Using revPBE+D3(BJ) in GPAW, we search for the thickness of a film with (11-20) faces at which the ionisation energy of LiCuS (P6_3/mmc) equals 5.374 eV within 0.040 eV. Before these calculations, all structures were relaxed with r2SCAN. The settings you can choose from are 3.9, 5.8, 7.8 and 9.7 Å, and nothing in between can be run.

The calculation at 7.8 Å comes out at 5.255 eV. The value lies below the target, and one run alone does not show the direction. So we also calculate at 3.9 Å and get 3.948 eV. The last step went the wrong way, so the next run is on the other side, at 9.7 Å. It gives 5.348 eV. With 5.348 eV at 9.7 Å, the target of 5.374 eV is met after three runs.